Screening of films with (010) faces that contain selenium by ionisation energy

Which of 10 films with (010) faces that contain selenium has an ionisation energy of 4.7 eV, within 0.1 eV? Candidates were calculated one at a time with PBEsol in GPAW 26.7.0. The crystal structures had been relaxed with PBE beforehand.

Earlier calculations had already given the band gap of every candidate. These values are listed below.

```
candidate             crystal structure                    film  band gap (eV)
Zn2Cd2Hg2Te3Se3(010)                  –  9 Å, Se at the surface            0.8
Cd3TeSeS(010)                      Imm2                   6.6 Å            1.2
Zn3Be3Se2S4(010)                     Cm                   5.6 Å            2.6
Bi2Sb2Te3Se3(010)                    Cm                   6.3 Å            0.3
ZnHg2Se2S(010)                       Cm                   4.2 Å            1.6
AlAgSeS(010)                         Cc                  12.5 Å            1.6
CuSbSe2(010)                       Pnma                   8.1 Å            0.3
BeCd2Se2S(010)                     Imm2                  12.3 Å            1.3
Zn2SeS(010)                      Pmc2_1                  20.5 Å            1.5
Cd4Te3Se(010)                        Cm                   6.9 Å            1.7
```

The choice was guided by earlier results for films with (010) faces that contain selenium, in which a larger band gap mostly went with a higher ionisation energy.

For Cd4Te3Se(010), the first candidate, the ionisation energy came out as 5.6 eV. The value was above the target. A smaller band gap was needed, and Bi2Sb2Te3Se3(010), at 0.3 eV, gave 4.7 eV. That result was within the tolerance, and the search among the crystals ended with this one.